The search covers 14 crystals that contain bismuth, with a target formation energy of -1.264 eV/atom and a tolerance of 0.050 eV/atom. The formation energy of one candidate at a time is calculated with PBE+D3 in SIESTA 5.4.2.

The table lists the mean nearest-neighbour distance of the candidates, as obtained in earlier calculations.

```
candidate            mean nearest-neighbour distance (Å)
Bi2Sb2Te3Se3 (C2/m)                               2.9444
BiI3 (R-3)                                        3.1038
BiAsF10 (P4/m)                                    1.9300
BiSbTe2Se (R3m)                                   3.0317
Bi2SeO2 (R-3m)                                    2.4954
InBi2SbTe6 (Pm)                                   3.0631
Bi2Sb2Te4SeS (Cm)                                 2.9986
GaBiO3 (R-3c)                                     2.0818
Bi2IBrO2 (P4mm)                                   2.6902
BiSbTe2Se (P2/m)                                  3.0408
CdBiBrO2 (P2_1/m)                                 2.3310
Cd2Bi2BrClO4 (Pm)                                 2.3110
In2Ag3BiO6 (C2/m)                                 2.1474
BiSbTe3 (C2/m)                                    3.0808
```

Earlier results for crystals that contain bismuth show that a larger mean nearest-neighbour distance mostly comes with a higher formation energy. This trend guides the choice of candidates. The first candidate is GaBiO3, with a calculated formation energy of -1.509 eV/atom. The value lies below the target, so Cd2Bi2BrClO4, whose mean nearest-neighbour distance is larger at 2.3110 Å, is calculated next. It gives -1.225 eV/atom. The result agrees with the target of -1.264 eV/atom within the tolerance. The search ends with this crystal.